Setting the c-axis lattice thermal conductivity at 300 K of BaS (rock salt) through the biaxial strain in the (111) plane

The goal is a c-axis lattice thermal conductivity at 300 K of 7.4 W/(m K) for BaS (rock salt), within 0.1 W/(m K). We look for the biaxial strain in the (111) plane that gives it. The runs use PBEsol in Quantum ESPRESSO. Nothing between the listed points is computed. The available settings are -1.5, -0.75, +0.75 and +1.5 %.

The first run is at -1.5 %. It gives 8.0 W/(m K). With the extreme setting yielding an excessive value in the first run, the remaining candidates all lie on a single side. The subsequent calculation at +0.75 % returns 7.2 W/(m K).

Now the target is caught between -1.5 % and +0.75 %. We run at -0.75 %. The result is 7.8 W/(m K). Look at -0.75 % and +0.75 %, which sit next to each other. The target 7.4 W/(m K) falls between their results. But neither one is close enough. Of the two, +0.75 % comes closest, at 7.2 W/(m K). Drawing a line between them, we would hit the target near +0.25 %.